This search goes through 14 crystals of three elements, calculating the elastic constant C33 of each in turn with MACE-MPA-0+D3(BJ) in MACE, until one reaches 286 GPa within 10 GPa.

Earlier calculations give the mean nearest-neighbour distance of each candidate:

| candidate | structure | mean nearest-neighbour distance (Å) |
|---|---|---|
| YSiTe3 | P-31m | 2.600 |
| GaBiO3 | R32 | 2.091 |
| Sb4Te3S3 | R3m | 2.878 |
| Ga5BN6 | R3 | 1.785 |
| Sn4SeS7 | P3m1 | 2.585 |
| NaTlSe2 | R-3m | 2.888 |
| MgHgS2 | P3m1 | 2.473 |
| PtSnS4 | P-3m1 | 2.483 |
| TiSnS4 | P3m1 | 2.499 |
| Zn2PbI6 | R3m | 2.973 |
| As2Te2Se | R-3m | 2.803 |
| ScGaO3 | R-3 | 1.976 |
| AlInO3 | R-3c | 1.949 |
| ZrGeO4 | P-42_1m | 1.947 |

For crystals of three elements, a larger mean nearest-neighbour distance has mostly gone with a lower elastic constant C33 in earlier results. The choice is guided by that. A first calculation, for Zn2PbI6, returns 25 GPa. Too low. Turning to a smaller mean nearest-neighbour distance, the next candidate is GaBiO3 (2.091 Å), which gives 165 GPa. With the value too low, ZrGeO4 is tried next for its smaller mean nearest-neighbour distance of 1.947 Å. Result: 382 GPa. Drawing a straight line through the last two points suggests a mean nearest-neighbour distance of roughly 2.011 Å, so ScGaO3 (1.976 Å) is next. It gives 286 GPa. With a result matching 286 GPa, this crystal is the one looked for. It took four runs.